We want to know the share of Ga replaced by In for which the lattice parameter a of AlGa4As4P (Imm2) comes to 4.2057 Å within 0.0100 Å. Calculations with PBEsol, carried out in VASP 6.6.1, will tell us. You are limited to the settings 0, 25, 50, 75 and 100 %, and no runs can be made at values in between.

A first run at 50 % gives a value of 4.0867 Å. The value lies below the target. Since one run does not show the direction, we try 0 % next, which gives 3.9793 Å. Since the last step made things worse, we turn around and go to 75 %, obtaining 4.1470 Å. That moved us towards the target without reaching it, so the next run is further on, at 100 %. It gives 4.2100 Å. This meets the target of 4.2057 Å within the tolerance, and the search is complete. For an exact value of 4.2057 Å, interpolation between the runs gives a setting of about 98.3 %.